**Searching crystals that contain germanium for a target minimum direct gap**

To determine which of 13 crystals that contain germanium has a minimum direct gap of 2.36 eV (tolerance 0.10 eV), successive rev-vdW-DF2 calculations were performed in VASP, one candidate at a time. Values of mean nearest-neighbour distance for each candidate, taken from earlier calculations, are listed below.

```
candidate,mean nearest-neighbour distance (Å)
Si3GeO8 (P2/m),1.799
Ge2Sb2S5 (P-3m1),2.693
GePbBr6 (P312),2.591
Ge3SnO6 (R3),1.958
GeSnSb2Te5 (R3m),2.994
Sc2GeSb2S7 (P-3m1),2.634
SiGe5 (I-4m2),2.447
ZrGeCl6 (P-31m),2.510
GeSnO2 (Pnma),1.995
SiGeO4 (P-4m2),1.722
La2GeCl2 (R-3m),2.968
Mg3GeO4 (C2/m),1.952
Ge3SnS4 (Pm),2.481
```

For crystals that contain germanium, previous calculations indicate that those with a larger mean nearest-neighbour distance mostly have a smaller minimum direct gap, and the next candidate was chosen on this basis.

The search started with Ge3SnO6, yielding 3.18 eV.

To lower the value, a candidate with a larger mean nearest-neighbour distance was selected. SiGe5, with 2.447 Å, gave 0.21 eV.

A straight line through the last two results places the target at a mean nearest-neighbour distance of about 2.093 Å. Of the remaining candidates, GeSnO2 (1.995 Å) comes closest, and it gave 2.36 eV.

This crystal thus satisfies the target of 2.36 eV and concludes the search.